It was to be determined at which biaxial strain in the (0001) plane the mean nearest-neighbour distance of LaMg2Te3F (P-6m2) comes to 2.8432 Å within 0.0020 Å. Calculations were performed with UPET at the PET-MAD-S 1.6 level. The accessible settings are restricted to 0, +0.8, +1.6 and +2.4 %, and no runs are possible at any other value.

At 0 %, a value of 2.8291 Å was obtained in the first run. So far the result is too low. It is known that stretching a crystal usually moves its atoms apart. Accordingly, +0.8 % is chosen as the next setting, and 2.8428 Å is obtained. The value of 2.8428 Å at +0.8 % satisfies the target. The search was ended after two runs.